### MgCdSn2O6 (R3): adjusting biaxial strain in the (0001) plane to reach a given density

This entry determines, by PBE calculations in CP2K, the biaxial strain in the (0001) plane at which MgCdSn2O6 (R3) attains a density of 6.086 g/cm³ within 0.010 g/cm³. Only the settings -2, -1, 0, +1 and +2 % are open to calculation.

The run at -1 % comes first and gives 6.156 g/cm³.

Because stretching a crystal usually lowers its density, a value that is too high tells me which side to search. I choose +1 % and obtain 6.007 g/cm³.

The linear estimate through the last two points is -0.1 %. Taking the nearest available setting, 0 %, I obtain 6.080 g/cm³.

With this value inside the tolerance, the search is complete after three runs.